Using UPET 0.3.1 with PET-OMat-S, we search for the biaxial strain in the (110) plane at which the volume per atom of TiN (rock salt) equals 9.55 Å³ within 0.02 Å³. Calculations are possible at -1.5, -0.75, 0, +0.75 and +1.5 %, but not at any setting in between.

The first calculation is made at -1.5 % and gives 9.45 Å³. The value so far is too low. Since stretching a crystal usually gives it more volume, the next setting should be 0 %, which gives 9.62 Å³. A linear estimate from the last two runs puts the target at about -0.62 %. The nearest setting we can use is -0.75 %, giving 9.54 Å³. This result is close enough to the target, so no further runs are needed.